For KNaZn2F6 (Fm-3m), the pressure is adjusted until the calculated change in volume per atom lies within 0.400 % of -6.192 %. All runs use PBE+D3(BJ) in Quantum ESPRESSO. Runs can be performed at 3, 6, 9 and 12 GPa, and at no other setting.

Starting at 3 GPa, the result is -3.535 %. With 9 GPa, the next run gives -8.906 %. This setting was chosen because the first run, made at the outermost available setting, gave a value above the target, which leaves settings on one side only. A straight line through the last two runs reaches the target at about 6.0 GPa. The nearest available setting is 6 GPa, which gives -6.415 %. With this result the target of -6.192 % is reached within the tolerance, and the search stops.

The runs are summarized in the following table, in chronological order.

| pressure (GPa) | change in volume (%) |
|---|---|
| 3 | -3.535 |
| 9 | -8.906 |
| 6 | -6.415 |